Controlling the lattice parameter b of TaNbTe2Se2 (single layer) by share of Se replaced by S

Calculations with PBE in CP2K serve to find the share of Se replaced by S that brings the lattice parameter b of TaNbTe2Se2 (single layer) to 6.0255 Å, to within 0.0090 Å. Calculations are available only at 0, 25, 50, 75 and 100 %, so the answer must be chosen from these settings.

The search begins at 75 % with a value of 6.0857 Å. The value is too high so far, and the direction of change is not yet known, so 25 % is tried next. The result is 6.1754 Å.

The last step went the wrong way, so the next run is on the other side, at 100 %. It gives 6.0285 Å. The result is within the tolerance, which ends the search after three runs.